Data for crystals of space group Cmmm: locating a given density of states near the Fermi level

The aim is to find which of 14 crystals of space group Cmmm has a density of states near the Fermi level of 1.6 states/eV per atom, to within 0.1 states/eV per atom. The density of states near the Fermi level is calculated with PBE in Quantum ESPRESSO, one candidate at a time. The structures used had previously been relaxed with PBEsol.

For every candidate, the mean atomic mass is known in advance:

```
candidate,mean atomic mass (u)
VCrO4,28
NbW,138
PtRhO4,60
AgPd3,107
TaPF,77
CoRu,80
Zr3NbN4,53
NbCrSe4,77
HfSnS4,71
HfTa,180
TiRuO4,35
RhIrO4,60
NbCrS4,46
AgPt3,173
```

The choice is guided by earlier results for crystals of space group Cmmm: within that group, those with a higher mean atomic mass mostly show a higher density of states near the Fermi level.

Beginning with RhIrO4, the result is 0.5 states/eV per atom. Since the result falls short of the target, HfTa is chosen next for its higher mean atomic mass of 180 u. Its value is 1.6 states/eV per atom. This crystal matches the target within the tolerance and is the one sought.